We look for the strain along [0001] under uniaxial stress that gives Al4SbP3 (R3m) a uniaxial stress of 1.08 GPa, within 0.30 GPa. Each run is a PET-MAD-S 1.6+D3(BJ) calculation in UPET. The available settings are -2, -1, +1 and +2 %. No other values can be used.

Run 1 is at −2 %. We get −2.75 GPa. So far the result is too low. We use a known fact here: more stretching needs more tensile stress. This points to −1 %, which gives −1.39 GPa. From the last two runs, a straight line points to about +0.8 %. We use +1 %, the nearest available setting. The result is 1.25 GPa. This is within the tolerance, so the search ends.

The next table shows every run described above, in order.

| strain (%) | uniaxial stress (GPa) |
|---|---|
| −2 | −2.75 |
| −1 | −1.39 |
| 1 | 1.25 |